Which strain along [001] under uniaxial stress gives the target volume per atom in BaSrGa4Te8 (C2)

Which strain along [001] under uniaxial stress gives BaSrGa4Te8 (C2) a volume per atom of 32.82 Å³, within 0.02 Å³? This is found by calculation, with PBEsol in Quantum ESPRESSO 7.5. No setting other than -0.75, 0, +0.75 and +1.5 % can be run.

A first run is made at +0.75 %. It gives 32.69 Å³. So far the result is too low. It is known that stretching a crystal usually gives it more volume. The search therefore moves to +1.5 %, which gives 32.81 Å³. This lies close enough to the target of 32.82 Å³, and the search stops after two runs.